At which strain along [100] under uniaxial stress does the transverse strain of NaCd (Pmmn) reach 0.57 %, within 0.05 %? Calculations with PBEsol in VASP can answer this. Runs were possible at a fixed set of settings only. These were -2.4, -1.2, +1.2 and +2.4 %.

A first calculation at +1.2 % gives -0.18 %. The search tries -1.2 % next and gets 0.21 %. The reason for this choice is simple. The value was too low, and a crystal that is stretched in one direction usually shrinks across it. Fitting a straight line to the last two runs gives about -3.4 %. So the next run is at -2.4 %. It gives 0.55 %. The value is within the tolerance. No further runs are needed.